The question is which of 12 crystals of space group P4/mmm has a density of 9.9 g/cm³, within 0.4 g/cm³. We calculate the density with rev-vdW-DF2 in VASP 6.6.1, one candidate at a time. What we already know for every candidate is the mean atomic mass, listed here.

```json
[
  {"candidate": "AlAuS2", "mean atomic mass (u)": 72.02},
  {"candidate": "CoNi", "mean atomic mass (u)": 58.81},
  {"candidate": "GeSn3O4", "mean atomic mass (u)": 61.59},
  {"candidate": "GeSnSe2", "mean atomic mass (u)": 87.32},
  {"candidate": "Li2MgHgF6", "mean atomic mass (u)": 35.28},
  {"candidate": "Hg2Pt", "mean atomic mass (u)": 198.75},
  {"candidate": "TiNbN2", "mean atomic mass (u)": 42.20},
  {"candidate": "Li2MgCdF6", "mean atomic mass (u)": 26.46},
  {"candidate": "InNi2Au", "mean atomic mass (u)": 107.29},
  {"candidate": "HfVCo2", "mean atomic mass (u)": 86.82},
  {"candidate": "Li2MgZnF6", "mean atomic mass (u)": 21.76},
  {"candidate": "Al5Ni4Pt", "mean atomic mass (u)": 56.48}
]
```

For crystals of space group P4/mmm, the mean atomic mass and the density have mostly risen together in earlier results: a higher mean atomic mass, a higher density. That tells us where to look next.

1. First we calculate Li2MgZnF6. The result is 2.9 g/cm³.
2. Too low. We go to a higher mean atomic mass and take GeSnSe2, whose mean atomic mass is 87.32 u. That gives 5.8 g/cm³.
3. Fitting a straight line through the last two results gives a mean atomic mass near 180.01 u. We pick Hg2Pt, at 198.75 u, the nearest one left, and get 14.6 g/cm³.
4. The result is above the target, so we pick a crystal with a lower mean atomic mass, namely InNi2Au at 107.29 u, and get 12.2 g/cm³.

Think of it as an interval on the number line, from 87.32 u to 107.29 u. That's where the mean atomic mass ought to be, given the results and the rule behind the search. Every untried candidate lies outside it. The nearest point we actually reached is InNi2Au, at 12.2 g/cm³, so the search ends there.